## Determination of the pressure at which TiAl2CoNi2 (Amm2) attains a given density

Calculations with MS2 in VASP 6.6.1 are used to determine the pressure at which the density of TiAl2CoNi2 (Amm2) equals 6.271 g/cm³, within 0.020 g/cm³. It is assumed that runs are possible at 0, 4, 8 and 12 GPa and at no other settings.

The first run, at 8 GPa, gives 6.551 g/cm³.

It is known that pressure raises the density. With the current value too high, the setting is therefore moved to 0 GPa, and 6.279 g/cm³ is obtained.

The target of 6.271 g/cm³ is thus met within the tolerance, and the search is complete after two runs.